### Tuning the band gap of ScGa3In2N6 (Cm) by share of Ga replaced by Al

The question is which share of Ga replaced by Al gives ScGa3In2N6 (Cm) a band gap of 1.190 eV, allowing 0.030 eV. It is settled by PBE calculations in VASP. Calculations are available only at the following settings: 0, 33.3, 66.7 and 100 %.

Starting at 0 % yields 0.983 eV. Too low a value at the very first setting, which lies at one end of the range, leaves settings on one side only. Of these, 66.7 % is tried next and gives 1.436 eV. Drawing a straight line through the two latest results puts the target near 30 %. At 33.3 %, the nearest setting, the result is 1.195 eV. With that, the result lies within the tolerance, and the search stops after three runs.